**Which of the crystals that contain zinc reaches the wanted band gap**

The aim is to find, among 12 crystals that contain zinc, one with a band gap of 1.7 eV, within 0.1 eV. Candidates are calculated one after another with PW91 in GPAW 26.7.0. The structures come from an earlier relaxation with r2SCAN.

The table below gives the mean atomic mass of each candidate, known in advance.

```
candidate        structure  mean atomic mass (u)
ZnBeHgTe3               Cm                109.63
ZnCdHgS3                Cm                 79.09
MgZnSi2As4             I-4                 55.69
Mg3Zn5O8                Pm                 32.99
Mg2Zn2Cd4Te5Se3         Pm                 94.00
Zn2CdHg2Te5           Imm2                128.23
Zn4Cd2Te2SeS3           Cm                 76.39
ZnAg2SnS4            I-42m                 66.01
ZnAg2SiS4            I-42m                 54.68
CaZn3O4               Pmm2                 37.53
Zn4Cd4Te5Se3            Pm                 99.13
Mg3Zn5Te8               Pm                 88.79
```

Previous results for crystals that contain zinc suggest a link: a higher mean atomic mass mostly comes with a smaller band gap. The choice of candidates follows this.

1. CaZn3O4 is calculated first. The result is 1.3 eV.
2. The value lies below the target, so the next candidate needs a lower mean atomic mass. Mg3Zn5O8, with 32.99 u, gives 1.6 eV.

That matches the target of 1.7 eV, so this is the crystal sought. The search stops here.